I search for the share of S replaced by Se that gives ZrS2 (CdI2 type) a lattice parameter c of 6.28 Å, within 0.01 Å. The runs use HSE06+D3 in VASP 6.6.1. Keep in mind that the setup allows 0, 16.7, 50, 83.3 and 100 % and nothing else.

Starting at 50 %, I get a value of 6.20 Å.

The value is too low. With only one run I cannot tell the direction, so I try 100 % next and get 6.31 Å.

The linear estimate from the last two runs puts the target at about 86 %. At 83.3 %, the closest setting I can use, the value is 6.28 Å.

It falls within the tolerance, which ends the search after three runs.